For ZnAl2P2I2 (C2), I searched for the biaxial strain in the (001) plane that gives a density of 3.55 g/cm³, within 0.01 g/cm³. The runs used MACE-MPA-0 in MACE. Any run would have to use one of -2, -1, 0, +1 and +2 %.

Starting at 0 %, I got 3.49 g/cm³. Right now the value is too low. Since stretching a crystal usually lowers its density, I moved to -1 %. The value there is 3.52 g/cm³.

Drawing a straight line through the last two points puts the target near -2.0 %. The nearest setting I can use is -2 %. It gives 3.55 g/cm³. This one is within the tolerance. The search is finished.